Which of 8 crystals that contain chlorine reaches a density of 2.67 g/cm³, within 0.10 g/cm³? We answer by computing candidates in turn with MACE-MPA-0 in MACE.

The mean atomic mass is already known for every candidate, as listed below.

\begin{tabular}{lrr}
\hline
candidate & structure & mean atomic mass (u) \\
\hline
Cu2Ag2BrCl3 & Pmm2 & 66.1 \\
AlCl3 & ReO3 type & 33.3 \\
La3LuCl4O4 & I4mm & 66.5 \\
LaYBr3Cl3 & P-6 & 71.7 \\
RbCl & rock salt & 60.5 \\
Rb2ZrCl6 & Fm-3m & 52.8 \\
Li4ClF3 & Pm-3m & 15.0 \\
Cs2Sr2Br3Cl3 & P-4m2 & 78.7 \\
\hline
\end{tabular}

In earlier results for crystals that contain chlorine, a higher mean atomic mass usually accompanies a higher density. Candidates are chosen with this in mind.

Li4ClF3 is calculated first. The result is 2.23 g/cm³. The result is too low. We therefore pick a crystal with a higher mean atomic mass: AlCl3, at 33.3 u. It gives 2.14 g/cm³. AlCl3 does not follow the trend. Its result moves away from the target, so the mean atomic mass is not the sole guide. The search goes on. Since the value is below the target, we try RbCl, with a higher mean atomic mass of 60.5 u. This gives 2.71 g/cm³. The target, 2.67 g/cm³, is thus met by this crystal. In total the search took three runs.